Debye temperature among crystals that contain calcium

Which of 11 crystals that contain calcium has a Debye temperature of 305 K, within 10 K? Candidates are calculated one by one with MACE-MPA-0 in MACE 0.3.16.

Earlier calculations supply volume per atom for all candidates, listed below.

```json
[
  {"candidate": "SrCaAg4O4", "structure": "C2", "volume per atom (Å³)": 18.4},
  {"candidate": "Ca6SnPbO2", "structure": "Fm-3m", "volume per atom (Å³)": 23.4},
  {"candidate": "BaCaLi2H6", "structure": "Fm-3m", "volume per atom (Å³)": 11.5},
  {"candidate": "BaCaRu2O6", "structure": "P4/mmm", "volume per atom (Å³)": 12.8},
  {"candidate": "Ca3SnSe4", "structure": "Pmmm", "volume per atom (Å³)": 27.1},
  {"candidate": "Ca4Te3Se", "structure": "Pm-3m", "volume per atom (Å³)": 31.3},
  {"candidate": "RbCa4AsO3", "structure": "P-6m2", "volume per atom (Å³)": 25.0},
  {"candidate": "CaPbSe2", "structure": "R-3m", "volume per atom (Å³)": 28.5},
  {"candidate": "CaS2", "structure": "Immm", "volume per atom (Å³)": 23.7},
  {"candidate": "CaB6", "structure": "Pm-3m", "volume per atom (Å³)": 10.1},
  {"candidate": "Ca6Sb2AsN", "structure": "Fm-3m", "volume per atom (Å³)": 27.2}
]
```

For crystals that contain calcium, a larger volume per atom has mostly gone with a lower Debye temperature in earlier results. That trend steers the selection.

Run 1, Ca3SnSe4: 282 K.

This lies below the target. A crystal with a smaller volume per atom is tried next: RbCa4AsO3, at 25.0 Å³. The result is 243 K.

Against expectation, RbCa4AsO3 lands further from the target. So volume per atom is not the only factor. Result too low. Next candidate Ca6SnPbO2, volume per atom 23.4 Å³, smaller than before. Result 360 K.

From a linear estimate, the target lies at a volume per atom of about 24.2 Å³. CaS2 has 23.7 Å³ and yields 303 K.

That matches the target of 305 K, so this crystal is the answer. Search closed after four runs.